A search was made for the biaxial strain in the (001) plane at which the maximum atomic spin moment of Mn2CuAgSb2 (P-4m2) equals 3.493 μB to within 0.009 μB, using PBEsol as implemented in VASP. Calculations are available only at -0.75, 0, +0.75 and +1.5 %, so the search is confined to these settings.

A first run at 0 % produces 3.522 μB.

The result lies above the target. To find out which way to go, a further run at +1.5 % was performed, which gives 3.608 μB.

A linear estimate based on the two most recent runs places the target near −0.51 %, so the next calculation is made at −0.75 %, the closest available setting. It yields 3.477 μB.

The search thus closes without a match. The results at −0.75 % and 0 % lie on either side of the target of 3.493 μB, with −0.75 % the nearer at 3.477 μB, but neither is within the tolerance. Joining the two results by a straight line puts the target at approximately −0.48 %.